The task was to identify which of 11 crystals of space group P3m1 that contain selenium has an elastic constant C33 of 75 GPa within 1 GPa. The elastic constant C33 was computed successively for individual candidates with SevenNet-l3i5 in SevenNet. For each candidate, the mean nearest-neighbour distance is already available from earlier calculations and is given in the table below.

| candidate | mean nearest-neighbour distance (Å) |
|---|---|
| Pb3TeSeS | 3.10 |
| ZnCd5Se3S3 | 2.57 |
| Zn4TeSe3 | 2.51 |
| Hg4TeSe3 | 2.74 |
| Cd4TeSe3 | 2.71 |
| Ni3Se2S | 2.23 |
| MgHg2SeS2 | 2.58 |
| Cd2SeS | 2.60 |
| InAuTeSe | 2.68 |
| Be2Hg2SeS3 | 2.30 |
| Zn2CdHg3Se6 | 2.60 |

The choice of candidates was guided by earlier results for crystals of space group P3m1 that contain selenium, in which a larger mean nearest-neighbour distance mostly goes with a lower elastic constant C33.

The calculation for Cd2SeS, taken first, gives 80 GPa.

As the result exceeds the target, we turned to a crystal with a larger mean nearest-neighbour distance, namely InAuTeSe (2.68 Å), which yields 76 GPa.

This crystal thus satisfies the target of 75 GPa within the tolerance and is the one sought.